The aim is to find the biaxial strain in the (0001) plane giving Zr2InC (P6_3/mmc) a mean nearest-neighbour distance of 2.5456 Å, accurate to 0.0010 Å. Each run is a PET-MAD-S 1.6 calculation in UPET. Any answer must be taken from the settings that can actually be run, which are -1, 0, +1 and +2 %.

A first calculation at +1 % yields 2.5353 Å. So far the result is too low, and we know that stretching a crystal usually moves its atoms apart. That points to +2 % as the next setting. It gives 2.5455 Å. That is within the tolerance, and the search is complete.